# The biaxial strain in the (001) plane required for a chosen band gap in GeO2 (rutile)

We want the biaxial strain in the (001) plane at which GeO2 (rutile) has a band gap of 2.16 eV, to within 0.02 eV. The runs use r2SCAN+D3(BJ) in VASP. Before these calculations, the structures had been relaxed with PBEsol. The available settings are -1.2, 0, +1.2 and +2.4 %. There are no runs at any other setting.

Starting point: +2.4 %, which gives 2.07 eV. Too low at an extreme setting means the search can only move one way. The next run uses 0 % and returns 2.28 eV. On a straight line through the last two results, the target sits at about +1.4 %. At +1.2 %, the nearest setting, we get 2.17 eV. That is within the tolerance, so the search stops here.

Written out in one place, the runs above in the order they were made:

| strain (%) | band gap (eV) |
|---|---|
| 2.4 | 2.07 |
| 0 | 2.28 |
| 1.2 | 2.17 |